Looking through crystals of three elements for a set Young's modulus

Here are 14 crystals of three elements. We want one whose Young's modulus comes to 29 GPa, within 7 GPa. Candidates are calculated one after another with SevenNet-0+D3(BJ) in SevenNet 0.13.0. The following table shows the volume per atom of each candidate. These values come from earlier calculations.

```
candidate          volume per atom (Å³)
TaSbF8 (P2/m)                     14.84
GaIn3Se4 (Cm)                     28.55
CdTiO3 (R3c)                      11.49
ZnCd2O3 (Imm2)                    15.02
CdAl2O4 (spinel)                  10.65
NaTaO2 (P6_3/mmc)                 10.81
Hf2SnS6 (C2/m)                    21.72
Sn3Se5S (P3m1)                    24.32
ZnSnN2 (P2_1/c)                   14.29
GaCuS2 (Amm2)                     18.62
MgHg3O4 (Pm)                      16.29
Ti5SiN8 (F-43m)                   10.28
ZrHf4S10 (C2/m)                   21.51
Lu2InN3 (Immm)                    13.04
```

Among crystals of three elements, a larger volume per atom usually goes with a lower Young's modulus. The search uses this as a guide.

First up is Ti5SiN8, with a result of 236 GPa. The result is too high. The next pick is Sn3Se5S, with a larger volume per atom of 24.32 Å³. It returns 38 GPa. That is too high, so the next candidate should have a larger volume per atom. The choice is GaIn3Se4, whose volume per atom is 28.55 Å³. It gives 34 GPa. That result is close enough to the target of 29 GPa. The search ends with this crystal.